The mean nearest-neighbour distance across crystals of four elements and the search for a target value

Which of 12 crystals of four elements has a mean nearest-neighbour distance of 2.3993 Å, within 0.0300 Å? The mean nearest-neighbour distance is calculated for one candidate at a time with r2SCAN in VASP.

As a guide, the known values of the mean atomic mass are listed below for each candidate.

```
candidate            mean atomic mass (u)
NaAsNCl (R3m)                          37
Sr3Hf2SnO9 (P4/mmm)                    59
Ge2BiSb3Te8 (Cm)                      124
HfTiNb2N4 (Pmm2)                       59
TiTa8NbMo2 (P-1)                      148
ZrSnPb2O6 (Pm)                         72
Ag6AsPS6 (R3)                          68
ZrSi2GeO8 (P3)                         29
Ta2NbSi2C5 (Imm2)                      57
AlGa2InP4 (P-42m)                      51
Hf2NbVO8 (I-4)                         52
ZrTaAlC (P-3m1)                        78
```

For crystals of four elements, earlier results indicate that the mean nearest-neighbour distance is mostly larger when the mean atomic mass is higher. The search makes use of this. We start with Ag6AsPS6, which gives 2.3078 Å. Because this is too low, the search moves to ZrSnPb2O6, a crystal with a higher mean atomic mass of 72 u. Its result is 2.1049 Å. The calculation for ZrSnPb2O6 does not follow the rule of thumb, since the result moves away from the target. Other factors besides the mean atomic mass matter, so we continue. Since the result is too low, the next candidate should have a higher mean atomic mass. We choose Ge2BiSb3Te8, with 124 u, and obtain 2.9169 Å. The last two results define a straight line that reaches the target at a mean atomic mass of about 91 u. The nearest candidate still available is ZrTaAlC, with 78 u, and its result is 2.3946 Å. With this result, the crystal sought has been found, after four runs in total.